Finding the biaxial strain in the (11-20) plane at which LaCeCu2Sn2 (P-3m1) has the desired volume per atom

For LaCeCu2Sn2 (P-3m1), the biaxial strain in the (11-20) plane is sought at which the volume per atom equals 24.2 Å³ to within 0.1 Å³. The calculations use MACE-MPA-0 in MACE. Only the settings -1.5, 0, +1.5 and +3 % are available for runs.

At 0 %, the first calculation yields 24.4 Å³.

The value obtained is too high. Physically, stretching a crystal usually gives it more volume. The search accordingly proceeds to -1.5 %, with a result of 23.9 Å³.

Neither -1.5 % nor 0 % gives a result within the tolerance, although the target of 24.2 Å³ lies between them and no setting exists between the two. Of these, 0 % is closer, with 24.4 Å³. By a straight line between the two results, the target would be reached at about -0.6 %.